Search across 9 crystals of the WC type. Target mean nearest-neighbour distance: 2.74 Å ± 0.01 Å. Each candidate is run with MACE-MPA-0 in MACE. Mean atomic mass is already known for all candidates:

```
candidate,mean atomic mass (u)
MoAs,85.44
InAg,111.34
InPd,110.62
AgRu,104.47
RuMo,98.51
ZrS,61.64
HfS,105.28
TiS,39.96
NbCu,78.23
```

Among crystals of the WC type, earlier results link a higher mean atomic mass to a larger mean nearest-neighbour distance in most cases. The search uses this to pick the next candidate.

Starting with InPd, the mean nearest-neighbour distance comes out as 2.79 Å.

This is too high, so a crystal with a lower mean atomic mass comes next: AgRu, whose mean atomic mass is 104.47 u. It gives 2.74 Å.

Target met. This crystal ends the search after two runs.